Tuning the minimum direct gap of MoSeS (P-3m1) by biaxial strain in the (0001) plane

Question: at which biaxial strain in the (0001) plane does the minimum direct gap of MoSeS (P-3m1) come to 1.014 eV, within 0.020 eV? I answer it with r2SCAN+D3(BJ) calculations in GPAW 26.7.0. Only -1.6, -0.8, 0, +0.8 and +1.6 % can be computed, so I stay with those.

The first run, at 0 %, gives 0.803 eV. That is below the target. I cannot yet tell the direction, so I run −0.8 % as well. Result: 0.900 eV. A straight line through the last two runs reaches the target at about −1.74 %. The nearest setting available is −1.6 %, which gives 1.004 eV. This result is within the tolerance, so no further runs are needed.